This record covers a search among 12 crystals that contain scandium for an effective hole mass of 0.579 mₑ within 0.080 mₑ. The effective hole mass of each candidate was calculated individually, using PBEsol in VASP 6.6.1.

From earlier calculations, the minimum direct gap was available for every candidate:

```
candidate	structure	minimum direct gap (eV)
Y5ScTa2O14	C2/m	3.45
ScGa3C3	P6_3/mmc	1.53
YScH6O6	P-6	4.03
YScIn2N4	Cm	1.28
ScZnAlO4	Imma	3.33
ScTaSi2O8	I-4m2	3.94
Sc2GaN3	I4/mmm	0.38
ScAlIn2N4	Pm	0.98
Sc2AgAuO4	P-6m2	1.98
ScBN2	Pmn2_1	0.72
Lu2YScO6	R3	4.13
ScAlIn2N4	I-4m2	1.19
```

The choice was guided by earlier results for crystals that contain scandium, among which a larger minimum direct gap mostly went with a larger effective hole mass.

1. Run one was done for ScBN2 and gave 0.455 mₑ.
2. With the result too low, the search moved to a larger minimum direct gap: ScAlIn2N4 (Pm) (0.98 eV), which gave 0.476 mₑ.
3. A linear estimate from the last two results placed the target near a minimum direct gap of 2.26 eV. The closest remaining candidate, Sc2AgAuO4 at 1.98 eV, returned 0.558 mₑ.

The result met the target of 0.579 mₑ within the tolerance, so this was the crystal being sought.